The biaxial strain in the (001) plane is varied until the calculated volume per atom of ZrSi2O6 (C222) comes within 0.03 Å³ of 17.40 Å³. All runs use PBEsol in Quantum ESPRESSO 7.5. Results may be obtained at -2.4, -1.2, 0, +1.2 and +2.4 %, but not at intermediate or other settings.

Starting at 0 %, the calculation gives 17.15 Å³. At this stage the result was too low. It is known that stretching a crystal usually gives it more volume. Accordingly, the search moved to +1.2 %, where the calculated value was 17.29 Å³. A straight line through the last two runs reaches the target at about +2.1 %. The nearest available setting, +2.4 %, gives 17.41 Å³. As this is within the tolerance of the target value, no further runs were made. The search required three runs.